The Debye temperature was to come to 468.0 K, within 10.0 K, for one of 11 crystals that contain manganese. The candidates were calculated singly with PET-OMat-S in UPET 0.3.1.

The table below lists the mean nearest-neighbour distance of each candidate, taken from earlier calculations.

| candidate | structure | mean nearest-neighbour distance (Å) |
|---|---|---|
| MnFePdPt | Pmm2 | 2.69 |
| Mn3Co2Ni4Pt3 | P2/m | 2.59 |
| MnCd2 | P4/mmm | 2.80 |
| MnGa2Cu | P4/mmm | 2.63 |
| MnFe2Ni3 | P2/m | 2.50 |
| MnFeSb | P-62m | 2.59 |
| MnFe3 | Fm-3m | 2.44 |
| CaLi3MnAs3 | R-3 | 2.46 |
| MnCo2Si | Heusler | 2.44 |
| Mn2Ir7 | P-31m | 2.66 |
| MnFe3 | P2/m | 2.43 |

Among crystals that contain manganese, earlier results had shown that the Debye temperature was mostly lower where the mean nearest-neighbour distance was larger. The candidates were picked with this in mind.

First, MnFePdPt was calculated: 333.1 K. This was too low, so a crystal with a smaller mean nearest-neighbour distance came next: MnFe2Ni3, whose mean nearest-neighbour distance was 2.50 Å. It gave 417.4 K. The result was too low. Next came MnFe3 (Fm-3m), with a smaller mean nearest-neighbour distance of 2.44 Å, which gave 456.7 K. Too low, so the search moved to a smaller mean nearest-neighbour distance, choosing MnFe3 (P2/m) at 2.43 Å. It gave 464.5 K. The crystal sought had been found, after four runs.